For Ti3NbO8 (C2/m), the question is which biaxial strain in the (001) plane yields a density of 4.675 g/cm³ within 0.008 g/cm³. Calculations with PBEsol, carried out in VASP 6.6.1, provide the answer. No settings other than -2.4, -1.2, 0, +1.2 and +2.4 % were considered in the runs.

The first run, at 0 %, gives 4.710 g/cm³. The current value is too high, and the physics offers a clear guide here: stretching a crystal usually lowers its density. Following this, the search turns to +2.4 %, where the value is 4.634 g/cm³. From a linear estimate based on the last two runs, the target should lie near +1.1 %. A run at the nearest available setting, +1.2 %, gives 4.671 g/cm³. With the result now inside the tolerance, the search ends. It required three runs in all.